We look for the pressure that gives GeO2 (rutile) a density of 6.73 g/cm³, within 0.02 g/cm³. Each run is an LDA calculation in Quantum ESPRESSO 7.5. Runs were possible at a fixed set of settings only. These were 0, 4, 8, 12 and 16 GPa.

We start at 0 GPa. The result is 6.35 g/cm³. The search tries 4 GPa next and gets 6.45 g/cm³. The reason for this choice is simple. The value was too low, and pressure raises the density. Fitting a straight line to the last two runs gives about 15.2 GPa. So the next run is at 16 GPa. It gives 6.72 g/cm³. The value is within the tolerance. No further runs are needed.